Which of 11 films with (010) faces that contain oxygen comes to an electron affinity of 2.458 eV, within 0.090 eV? Calculations with PBEsol in GPAW, made one candidate at a time, answer this. The geometry of each crystal comes from a prior relaxation with PBE. Earlier calculations give the band gap for every candidate, as shown below.

| candidate | crystal structure | film | band gap (eV) |
|---|---|---|---|
| NaNO2(010) | Imm2 | 13.7 Å | 1.91 |
| SiGeO4(010) | P2_1/c | 4.4 Å | 2.97 |
| TiGeO4(010) | Cmmm | 16.3 Å | 0.88 |
| Zr2WO6(010) | – | 8 Å, W at the surface | 1.33 |
| ZrHfO4(010) | Pmmn | 7.2 Å | 3.52 |
| MgTi2O5(010) | Cmcm | 9.8 Å | 2.48 |
| Ge2N2O(010) | Cmc2_1 | 8.8 Å | 1.60 |
| Zr2SnO6(010) | – | 8 Å, Sn at the surface | 1.59 |
| TiSnO4(010) | Cmmm | 10.1 Å | 1.32 |
| Si2N2O(010) | Cmc2_1 | 8.3 Å | 2.96 |
| Au2O3(010) | Fdd2 | 13.0 Å | 0.20 |

Among films with (010) faces that contain oxygen, a larger band gap has mostly gone with a smaller electron affinity in earlier results. This guided the choice of candidates.

1. A first calculation for SiGeO4(010) gave 5.527 eV.
2. This is too high, so I turned to a crystal with a larger band gap: ZrHfO4(010), whose band gap is 3.52 eV. It gave 2.486 eV.

With this result inside the tolerance, this crystal is the one sought, found after two runs.